# Effect of pressure on the effective electron mass of Ga4Cl7 (R-3m)

Target: an effective electron mass of 0.546 mₑ for Ga4Cl7 (R-3m), within 0.010 mₑ. Setting varied: pressure. Method: rev-vdW-DF2 in CP2K. Keep in mind that the geometries come from an earlier relaxation with r2SCAN. Only the settings 0, 2, 4 and 6 GPa can be used here, so any value in between has to be judged from these runs.

At 0 GPa, the result is 0.736 mₑ. Starting from an extreme setting, the first result was too high. Settings on that side are exhausted by definition, so we move inward to 4 GPa. The result there is 0.539 mₑ. The target is met at 4 GPa, with 0.539 mₑ.